Finding the thickness of a film with (10-10) faces at which AlAgO2 (P6_3/mmc) reaches a target minimum direct gap

At which thickness of a film with (10-10) faces does the minimum direct gap of AlAgO2 (P6_3/mmc) come to 2.04 eV, within 0.04 eV? This was determined from AM05 calculations in SIESTA. Each structure had been relaxed with HSE06 before the present calculations. Within this study, runs can be made at 5, 7.5, 10 and 12.5 Å and at no other setting.

A first calculation at 7.5 Å results in 2.25 eV. This is too high. Since one run does not show which direction to take, a second run was made at 5 Å, giving 2.68 eV.

Because the previous step led away from the target, we tried 12.5 Å instead, which yields 1.98 eV. Between 7.5 Å and 12.5 Å the result crosses the target. At 10 Å, the next run gives 2.07 eV. No further settings were tried, as this value falls within the tolerance. The search thus required four runs.